## Locating a chosen volume per atom within crystals of space group Fm-3m that contain chlorine

I looked for a crystal among 9 crystals of space group Fm-3m that contain chlorine with a volume per atom of 34.291 Å³, within 0.600 Å³, calculating the volume per atom for one candidate at a time with MACE-MPA-0 in MACE. For all candidates, the mean atomic mass is known beforehand. The values are listed below.

| candidate | mean atomic mass (u) |
|---|---|
| CsTlCl3 | 88.7 |
| Li6CuCl8 | 25.9 |
| Li6ZnCl8 | 26.0 |
| Li6HgCl8 | 35.1 |
| Cs2SnCl6 | 66.4 |
| Li6CdCl8 | 29.2 |
| K2CuPbCl6 | 56.2 |
| Rb2WCl6 | 63.1 |
| K3ScCl6 | 37.5 |

I picked the next candidate using a trend seen in earlier results for crystals of space group Fm-3m that contain chlorine, where those with a higher mean atomic mass mostly also have a larger volume per atom.

The volume per atom of K3ScCl6, the first candidate, is 32.536 Å³.

The value is below the target. Moving to a higher mean atomic mass, I calculated K2CuPbCl6, whose mean atomic mass is 56.2 u, and found 28.762 Å³.

This does not follow the rule of thumb: K2CuPbCl6 lies further from the target. The mean atomic mass alone therefore does not decide the result, and I continued. Since the result falls short of the target, the next candidate has a higher mean atomic mass. I took Cs2SnCl6 (66.4 u) and obtained 34.629 Å³.

The search therefore ends here, with this crystal as the one sought.